# Search among point defects in crystals that contain antimony for a target defect formation energy

We look for a crystal among 8 point defects in crystals that contain antimony with a defect formation energy of 0.984 eV, to within 0.050 eV. Each run covers one candidate, with PET-OMat-S in UPET. Earlier calculations give the following maximum shift of a host atom for the candidates:

\begin{tabular}{lrrr}
\hline
candidate & crystal structure & defect & max. shift of a host atom (Å) \\
\hline
Sb2S3 & – & Sb-on-S antisite (1-fold site), sheet, cell of 30 atoms & 0.26 \\
AlInSbP & Pmm2 & In-on-Sb antisite, cell of 32 atoms & 0.41 \\
MnPtSb & half-Heusler & Pt vacancy, cell of 23 atoms & 0.13 \\
Ga5InSb4As2 & P3m1 & As vacancy (next to 1 Ga and 3 In), cell of 35 atoms & 0.50 \\
AlGa5Sb2As4 & Cm & As vacancy (site 2 of 4), cell of 23 atoms & 0.70 \\
MnNiSb & half-Heusler & Ni vacancy, cell of 23 atoms & 0.10 \\
PdSbSe & P2\_13 & Se vacancy, cell of 23 atoms & 0.49 \\
TaCoSb & half-Heusler & Co-on-Ta antisite, cell of 24 atoms & 0.14 \\
\hline
\end{tabular}

Among point defects in crystals that contain antimony, a larger maximum shift of a host atom has mostly gone with a higher defect formation energy in earlier results, and the choice follows this.

Starting with the Co-on-Ta antisite in TaCoSb, we obtain a defect formation energy of -1.401 eV.

The result is below the target, so the next candidate has a larger maximum shift of a host atom. The As vacancy in Ga5InSb4As2, at 0.50 Å, gives 2.169 eV.

A straight line through the last two results meets the target at a maximum shift of a host atom of about 0.38 Å, so we calculate the In-on-Sb antisite in AlInSbP, the nearest remaining at 0.41 Å, and get 1.292 eV.

The result is above the target, so the next candidate has a smaller maximum shift of a host atom. The Sb-on-S antisite in Sb2S3, at 0.26 Å, gives 1.173 eV.

The search has ended without a match. The results so far and the search rule put the wanted maximum shift of a host atom between 0.14 Å and 0.26 Å, but no untried candidate falls in that range. The closest result came from the Sb-on-S antisite in Sb2S3, with 1.173 eV.